Search for the pressure that gives PbSe (rock salt) a target volume per atom

At which pressure does PbSe (rock salt) have a volume per atom of 28.8 Å³? A deviation of up to 0.1 Å³ is accepted. The search uses r2SCAN calculations run in GPAW 26.7.0. Only the settings 0, 1, 2 and 4 GPa are available for runs.

The first run is made at 2 GPa. It gives 28.3 Å³. The current value is too low. It is known that pressure lowers the volume per atom. The next setting is chosen on that basis. The run uses 1 GPa. It gives 28.8 Å³. This matches the target of 28.8 Å³ closely enough. The search ends.